Searching crystals of space group P4/mmm for a target transverse speed of sound

The question here is which of 12 crystals of space group P4/mmm has a transverse speed of sound of 2.36 km/s, within 0.09 km/s. The transverse speed of sound is calculated with MACE-MPA-0 in MACE 0.3.16, one candidate at a time. Earlier calculations provide the volume per atom for all candidates. They are collected here.

| candidate | volume per atom (Å³) |
|---|---|
| Zn2SO | 13.181 |
| La2ScInO6 | 14.021 |
| Ni2AuSn | 14.845 |
| Ba3ZrSn2O9 | 14.925 |
| ScInN2 | 12.254 |
| EuZrSO2 | 18.017 |
| LiLaSn2O6 | 13.479 |
| CrMoC2 | 9.433 |
| FeNi6Sn | 12.002 |
| CaTiAl2O6 | 9.793 |
| HfRu2Ge | 15.296 |
| AgPd2Sn | 17.502 |

The choice is guided by what earlier results show for crystals of space group P4/mmm: where the volume per atom is larger, the transverse speed of sound is mostly lower.

The first candidate is CrMoC2, whose transverse speed of sound comes out at 3.92 km/s.

The value is too high, which points to a larger volume per atom. The next choice, La2ScInO6 at 14.021 Å³, yields 3.44 km/s.

The result lies above the target, so the search moves to a larger volume per atom. AgPd2Sn, at 17.502 Å³, gives 1.83 km/s.

Too low. Moving to a smaller volume per atom, the search takes HfRu2Ge, at 15.296 Å³, which returns 2.83 km/s.

The search ends here without a match. Judging by the results so far and the rule that guided the search, the crystal we are looking for should have a volume per atom between 15.296 Å³ and 17.502 Å³, but none of the candidates not yet computed falls in that range. The closest result came from HfRu2Ge, at 2.83 km/s.